**GeSnSe2S2 (single layer): which biaxial strain in its plane gave the electron affinity we were after**

We wanted to find the biaxial strain in its plane at which GeSnSe2S2 (single layer) had an electron affinity of 5.64 eV, give or take 0.02 eV. For that we ran PBEsol in VASP. Only the settings -2.4, -1.2, 0, +1.2 and +2.4 % are admissible for the calculations.

We opened with a run at −1.2 %. It returned 5.48 eV. Since the result was too low and one run said nothing about the direction, the next run went at +1.2 %. It came out at 5.63 eV. That was within the tolerance, so we stopped there.